Let us find, among 9 crystals of space group I-42m, one whose mean nearest-neighbour distance is 2.4078 Å within 0.0100 Å. We calculate the candidates one by one with r2SCAN in VASP 6.6.1. To guide the choice, we use the mean atomic mass, which is known for all candidates:

| candidate | mean atomic mass (u) |
|---|---|
| ZnCu2GeSe4 | 72.6 |
| Li2AgPSe4 | 58.6 |
| CdCu2SnTe4 | 108.6 |
| Cu2HgSiS4 | 60.5 |
| AlCo4Si3Ge4 | 53.1 |
| Ga4SbAs2P | 72.7 |
| Ag3PS4 | 60.4 |
| In4AsP3 | 78.4 |
| FeCu2SnSe4 | 77.2 |

To choose the next candidate, we use a trend from earlier results for crystals of space group I-42m: where the mean atomic mass is higher, the mean nearest-neighbour distance is mostly larger too.

Our first calculation is for AlCo4Si3Ge4, and it gives a mean nearest-neighbour distance of 2.3405 Å. Being below the target, the result points to a higher mean atomic mass. For Ag3PS4 (mean atomic mass 60.4 u), the calculation gave 2.2443 Å. The value for Ag3PS4 went the wrong way. This shows that the mean atomic mass is only a rough guide. Being below the target, the result points to a higher mean atomic mass. For In4AsP3 (mean atomic mass 78.4 u), the calculation gave 2.5675 Å. A linear estimate from the last two results suggests a mean atomic mass of roughly 69.5 u. We take ZnCu2GeSe4, whose mean atomic mass of 72.6 u is nearest, and get 2.4061 Å. This crystal fits the target, and the search is done.